We want the pressure that brings the density of BeSO4 (I-4) to 2.56 g/cm³, allowing 0.02 g/cm³ either way. Calculations with PBEsol in Quantum ESPRESSO settle this. The workflow supports runs at 0, 1.5, 3 and 4.5 GPa and at no other settings.

To begin with, we calculate at 0 GPa and get 2.46 g/cm³. With the value too low at this point, the physics helps: pressure raises the density. Following that, the next setting is 3 GPa, which gave 2.68 g/cm³.

A linear estimate based on the last two runs gives about 1.4 GPa. The closest available choice is 1.5 GPa, which yields 2.57 g/cm³. That is inside the tolerance for a target of 2.56 g/cm³, so we stop after three runs.